# A search among crystals that contain nitrogen for a chosen density

Among 9 crystals that contain nitrogen, I wanted to find one with a density of 5.6 g/cm³, allowing 0.2 g/cm³. Rather than calculating all of them, I computed the density with LDA in SIESTA 5.4.2 for one candidate after another. I list here the mean atomic mass of the candidates, a quantity already available for all of them.

```
candidate          mean atomic mass (u)
Al3Ga3As5N (Pmm2)                 56.56
Sc4SN3 (Pm-3m)                    31.74
TaBrN (P3m1)                      91.62
TiN (NiAs type)                   30.94
Ga4As3N (P-43m)                   64.71
Zr3N4 (I-43d)                     47.10
HfV5CN5 (P3m1)                    42.94
Sc3Al2N5 (Immm)                   25.89
HfNbCN (R3m)                      74.35
```

Earlier results for crystals that contain nitrogen show that those with a higher mean atomic mass mostly have a higher density. I use this to guide the choice of the next candidate. The first candidate is Zr3N4, with a density of 5.1 g/cm³. This is too low, so I turned to a crystal with a higher mean atomic mass: Al3Ga3As5N, whose mean atomic mass is 56.56 u. It gives 4.6 g/cm³. With Al3Ga3As5N the value went the wrong way, against the expected tendency. Clearly the mean atomic mass does not settle the matter alone, and the search goes on. As the value is too low, I went on to Ga4As3N, whose mean atomic mass of 64.71 u is higher. The calculation gives 5.6 g/cm³. This is the crystal I was looking for, so the search ends here, after three runs.